Which of the crystals of space group Pm that contain sulfur has the required formation energy

Among 10 crystals of space group Pm that contain sulfur, we want the one whose formation energy lies within 0.02 eV/atom of -1.00 eV/atom. We calculate the formation energy for one candidate at a time with LDA, using VASP 6.6.1. The table below gives the known mean atomic mass of each candidate.

```
candidate      mean atomic mass (u)
TaVS5                         56.03
Zn8Cd2TeSe4S5                 67.58
CdCoSb2S2                     79.83
Zn3BeCd4S8                    56.95
HfSnTe2S2                    102.75
In4Se3S                       91.03
Mg3Cd5S8                      55.72
Mg3Cd4HgS8                    61.23
In16Se5S7                     87.73
MgZnCd4Se3S3                  72.70
```

For crystals of space group Pm that contain sulfur, previous results indicate that the formation energy mostly rises with the mean atomic mass: a higher mean atomic mass tends to mean a higher formation energy. The choice of candidate follows this trend.

The first candidate is CdCoSb2S2, and its formation energy comes out at -0.31 eV/atom.

Too high. We move to a crystal with a lower mean atomic mass, namely TaVS5 (56.03 u), which gives -0.66 eV/atom.

That is above the target, so the next candidate should have a lower mean atomic mass: Mg3Cd5S8, whose mean atomic mass is 55.72 u. It gives -0.99 eV/atom.

That result is within the tolerance, so this crystal is the one sought.